Selection among crystals of space group P3m1 by mean nearest-neighbour distance

This entry searches 11 crystals of space group P3m1 for a mean nearest-neighbour distance of 1.696 Å. A deviation of 0.020 Å is accepted. Each candidate is calculated in turn with PET-MAD-S 1.6 in UPET 0.3.1. The candidates and their known mean atomic masses are listed below.

| candidate | mean atomic mass (u) |
|---|---|
| Zn3Cd3Se2S4 | 68 |
| GePbC2 | 76 |
| TaNbP2 | 84 |
| AlGaAg2Te4 | 103 |
| Hf2Ta | 179 |
| Cd2AsBr | 95 |
| ZrSi3Ge4 | 58 |
| MgZnCd2S4 | 55 |
| InBN2 | 38 |
| Hf2VCN2 | 75 |
| LiCuIBr | 69 |

Among crystals of space group P3m1, a higher mean atomic mass mostly goes with a larger mean nearest-neighbour distance. This rule comes from earlier results. It is used to pick the next candidate. Candidate one is Cd2AsBr. The calculated value is 2.629 Å. The value is too high. The search moves to a lower mean atomic mass. For InBN2, with 38 u, the result is 1.704 Å. The target of 1.696 Å is met by InBN2, with 1.704 Å. The search used two runs.